Crystals that contain antimony with a chosen volume per atom

Question: which of 11 crystals that contain antimony has a volume per atom of 25.11 Å³, within 0.50 Å³? The volume per atom is calculated with PET-OMat-S in UPET, one candidate at a time.

The mean atomic mass is known for all of them. It is listed below.

| candidate | mean atomic mass (u) |
|---|---|
| Al2In3Sb3N2 (Imm2) | 79.17 |
| RuSbAs (Pmn2_1) | 99.25 |
| In3BSbP3 (P3m1) | 71.24 |
| Al7SbAs3P3 (P1) | 44.88 |
| SbSe3 (P4/mmm) | 89.67 |
| Al2SbP (R3m) | 51.67 |
| Ga4Sb2AsP (P1) | 78.54 |
| Li2Ag2Sn2Sb3As (Fmm2) | 90.72 |
| ScTiSb2O6 (Pmm2) | 43.23 |
| CuSbS2 (P3m1) | 62.36 |
| CdFeCoSb2P6O24 (R3) | 29.73 |

Earlier data on crystals that contain antimony help here. Those with a higher mean atomic mass tend to have a larger volume per atom. So the mean atomic mass points to the next candidate.

The first candidate is In3BSbP3. Its volume per atom comes out at 24.55 Å³. The result is below the target. So the next pick is Al2In3Sb3N2, with a higher mean atomic mass of 79.17 u. It gives 24.19 Å³. The result for Al2In3Sb3N2 moved away from the target. This goes against the rule of thumb. So the mean atomic mass is not all that counts. The search goes on. Since the result is too low, the next candidate has a higher mean atomic mass. This is SbSe3, with 89.67 u. Its result: 24.77 Å³. The result is within the tolerance. The search ends with this crystal.